# Search over pressure for a specified band gap of Ca2ZrSnO6 (Fm-3m)

Target for this series: a band gap of 4.285 eV for Ca2ZrSnO6 (Fm-3m), within 0.030 eV, by adjusting the pressure. Calculations are done with PBE in GPAW 26.7.0. The crystal structures were relaxed beforehand with PBEsol. Only the settings 0, 5, 10, 15 and 20 GPa were available for the calculations.

Starting at 0 GPa, the calculation yielded 3.861 eV. Because the first run was made at the extreme setting and its result was too low, the search can proceed in one direction only. The run at 5 GPa followed and gave 4.075 eV. A straight line through the last two runs reaches the target at about 9.9 GPa. The nearest available setting, 10 GPa, gave 4.267 eV. This result falls within the accepted tolerance around the target of 4.285 eV. No further setting was tested.